Which of 12 point defects in crystals that contain molybdenum has a substitution energy of −3.1 eV, within 0.2 eV? To answer this, the candidates are calculated one at a time with PBE in Quantum ESPRESSO 7.5. Earlier calculations give the distance to the site's neighbours for every candidate. They are listed below.

| candidate | crystal structure | defect | mean distance to neighbours (Å) |
|---|---|---|---|
| WMoN2 | P6_3/mmc | Zr-doped, cell of 32 atoms | 2.27 |
| ScTaMo4 | F-43m | Pb-doped, cell of 24 atoms | 3.18 |
| AlPtMo6 | Pm-3 | Zn-doped, cell of 32 atoms | 2.78 |
| Al5CuWMo | P4/mmm | Pt-doped, cell of 32 atoms | 2.74 |
| MoS2 | – | Sb-doped, sheet, cell of 36 atoms | 2.59 |
| VMoN2 | P-3m1 | W-doped, cell of 32 atoms | 2.10 |
| MoSi2 | Fmmm | Mn-doped, +0.75% biaxial strain in the (110) plane, cell of 27 atoms | 2.60 |
| Ba2FeMoO6 | Fm-3m | Ta-doped, cell of 40 atoms | 2.01 |
| ZrMo2 | cubic Laves | W-doped, cell of 24 atoms | 3.15 |
| Mo4BP2C | P-3m1 | As-doped, cell of 32 atoms | 2.65 |
| W3MoSi8 | P2/m | As-doped, cell of 24 atoms | 2.67 |
| Mo | bcc | Ni-doped, cell of 32 atoms | 2.74 |

Earlier results for point defects in crystals that contain molybdenum show that those with a larger distance to the site's neighbours mostly have a higher substitution energy. This guides the choice.

First, Mn-doped MoSi2 is calculated. The result is 1.0 eV.

The value is too high. So the search moves to a smaller distance to the site's neighbours. The next candidate is W-doped VMoN2 (2.10 Å), which gives 0.2 eV.

Since this is too high, Ta-doped Ba2FeMoO6 is chosen next. Its distance to the site's neighbours, 2.01 Å, is smaller. It gives −3.0 eV.

The value is close enough to −3.1 eV. This crystal is therefore the answer.